Among 14 films with (110) faces that contain vanadium, a crystal with a density of states near the Fermi level of 1.395 states/eV per atom (tolerance 0.030 states/eV per atom) is sought. Each candidate is calculated separately with PBE in VASP. For each candidate, the mean nearest-neighbour distance from earlier calculations is as follows.

| candidate | crystal structure | film | mean nearest-neighbour distance (Å) |
|---|---|---|---|
| V2CN(110) | P4/mmm | 10.3 Å | 2.0076 |
| TaVC2(110) | P4/mmm | 4.4 Å | 2.0741 |
| NbVBC(110) | – | 8 Å, Nb at the surface | 2.0846 |
| VFe(110) | CsCl type | 6.1 Å | 2.4203 |
| VB(110) | rock salt | 7.6 Å | 2.0990 |
| TiVBC(110) | – | 8 Å, Ti at the surface | 2.0942 |
| VMnNi4Si2(110) | – | 8 Å, V at the surface | 2.4245 |
| Nb3V2(110) | – | 12 Å, V at the surface | 2.6419 |
| NbVC2(110) | P4/mmm | 8.7 Å | 2.0754 |
| VCo2Sn(110) | Heusler | 6.4 Å | 2.5174 |
| TiVSi4(110) | F222 | 4.1 Å | 2.4951 |
| VCrBC(110) | – | 8 Å, Cr at the surface | 2.0125 |
| VAu4(110) | I4/m | 9.2 Å | 2.7917 |
| VNiSi(110) | half-Heusler | 7.8 Å | 2.3203 |

For films with (110) faces that contain vanadium, earlier results indicate that mean nearest-neighbour distance and density of states near the Fermi level mostly rise together: a larger mean nearest-neighbour distance goes with a higher density of states near the Fermi level. This relation is used to select candidates.

The first candidate is VCrBC(110). Its density of states near the Fermi level is 0.703 states/eV per atom. The value is too low. VCo2Sn(110), with its larger mean nearest-neighbour distance of 2.5174 Å, is calculated next and yields 1.245 states/eV per atom. Assuming a linear relation between the last two points gives 2.6571 Å. The remaining candidate closest to this in mean nearest-neighbour distance is Nb3V2(110) (2.6419 Å). Its value is 1.388 states/eV per atom. This is the crystal that was looked for. No further candidates are examined.